The task: find the thickness of a film with (110) faces that gives AlP (zinc blende) a minimum direct gap of 1.272 eV, within 0.050 eV. We use HSE06@PBE in GPAW 26.7.0. The crystal structures come from an earlier relaxation with PBE. The available runs use 5.8, 9.7, 13.6 and 17.5 Å, and nothing lies in between.

A first run at 9.7 Å returns 2.052 eV.

This is too high, and a single run does not show which way to go. A second run at 13.6 Å gives 2.187 eV.

Since the value moves away from the target, the search continues on the other side at 5.8 Å and finds 1.294 eV.

This lies within the tolerance, so the search stops after three runs.